Using PET-OMAD-S in UPET, we calculate the transverse speed of sound of 13 crystals that contain silicon in sequence until one reaches 2.796 km/s within 0.100 km/s. For each candidate, the volume per atom is known from earlier calculations and is listed below.

| candidate | volume per atom (Å³) |
|---|---|
| VWSi4 (P4/mmm) | 12.953 |
| SiSe2 (P4_12_12) | 25.177 |
| LiAg2Si (Heusler) | 14.658 |
| Si3GeC2 (I-4m2) | 13.195 |
| HfTi3Si2Ge2 (Pm) | 15.636 |
| TiSi (Cmmm) | 14.100 |
| Ta3Si5C8 (P-4) | 11.755 |
| Si2Ge3SnN8 (R-3m) | 9.914 |
| Zn4SiSn3As8 (C2) | 24.134 |
| VSi3C4 (P3m1) | 10.580 |
| ZrSiSe (P4/nmm) | 17.954 |
| Si9C (Cm) | 17.639 |
| TiPdSi2 (Pmc2_1) | 14.465 |

Among crystals that contain silicon, previous calculations indicate that those with a larger volume per atom tend to have a lower transverse speed of sound. The search uses this trend.

Starting with Ta3Si5C8, we obtain a transverse speed of sound of 3.490 km/s. Since the value lies above the target, we choose TiPdSi2, a crystal with a larger volume per atom (14.465 Å³). It returns 2.758 km/s. No further candidates need to be examined, since this crystal meets the tolerance.